# Finding the pressure at which NbVO5 (Cm) reaches a target mean nearest-neighbour distance

At which pressure does NbVO5 (Cm) attain a mean nearest-neighbour distance of 1.751 Å within 0.001 Å? I address this question with PBEsol in VASP 6.6.1. Only the settings 0, 4, 8, 12 and 16 GPa could be computed, so the answer has to be chosen from among them.

My first run, at 4 GPa, gives 1.766 Å. At this point my result was too high. It is known that pressure usually brings the atoms closer together, so the next setting I chose was 12 GPa, and it yielded 1.756 Å. Following a straight line through the last two runs, the target should lie near 16.0 GPa. The nearest available setting, 16 GPa, gives 1.751 Å. This matches the target of 1.751 Å within the tolerance, so I stopped the search after three runs.

All calculations described above appear in the following table, in the order they were made.

```
pressure (GPa)	mean nearest-neighbour distance (Å)
4	1.766
12	1.756
16	1.751
```